Calculations with WC in Quantum ESPRESSO 7.5 are used to find which of 11 crystals that contain nitrogen has a minimum direct gap of 1.55 eV to within 0.04 eV, treating one candidate at a time. The underlying structures are those obtained from an earlier relaxation with PBEsol.

The table below gives the known mean atomic mass of every candidate.

| candidate | mean atomic mass (u) |
|---|---|
| Y3AlIn2N6 (P31m) | 51 |
| YAl2N3 (Immm) | 31 |
| ScAlN2 (I4_1/amd) | 25 |
| YAl2InN4 (Pmmm) | 39 |
| YSc3In3N7 (R3m) | 48 |
| SrHfN2 (R-3m) | 74 |
| MgMoN2 (P6_3/mmc) | 37 |
| Sc5InN6 (P-3m1) | 35 |
| Sc2InN3 (Immm) | 41 |
| ScAl2N3 (Immm) | 23 |
| Y2Sc2Al3N7 (Cm) | 32 |

Among crystals that contain nitrogen, earlier results indicate that a higher mean atomic mass mostly goes with a smaller minimum direct gap. The search uses this as a guide. The first crystal taken up is ScAl2N3, and its minimum direct gap is found to be 2.22 eV. Because the result lies above the target, the choice falls on a crystal with a higher mean atomic mass, namely Sc2InN3 (41 u). The calculated value is 1.61 eV. This is above the target, so a crystal with a higher mean atomic mass is taken next. The choice is YSc3In3N7, whose mean atomic mass is 48 u, and it gives 1.53 eV. With this result inside the tolerance, the search identifies this crystal as the one sought.